So, for Ge2Sb2Te5 (Cm): which strain along [010] under uniaxial stress brings its uniaxial stress to 1.599 GPa, to within 0.300 GPa? We'll work it out with PBEsol, using GPAW. The runs are limited to -2.4, -1.2, +1.2 and +2.4 %, with nothing in between.

Starting at -2.4 %, we get -3.644 GPa. So far the result is too low. The physics helps here: more stretching needs more tensile stress. Following that, we pick -1.2 %, which comes out at -1.745 GPa. If you draw a straight line through the last two points, it reaches the target near +0.9 %. So we go to +1.2 %, the closest available, and get 1.556 GPa. That's within the tolerance of the target, so we can stop here.